The question was at which strain along [100] under uniaxial stress the mean nearest-neighbour distance of Al3B5N8 (Cm) reaches 1.6472 Å, to within 0.0006 Å. I've tried to answer it with PET-OMat-S calculations in UPET. I should mention that I'm limited to -2, -1, 0, +1 and +2 %, and runs at any other setting aren't possible.

A first calculation at 0 % came out at 1.6447 Å.

Because stretching a crystal usually moves its atoms apart, a value that is too low tells you which side of the range to search. I therefore went to +1 % and got 1.6471 Å. That falls within the tolerance, so no further runs were needed.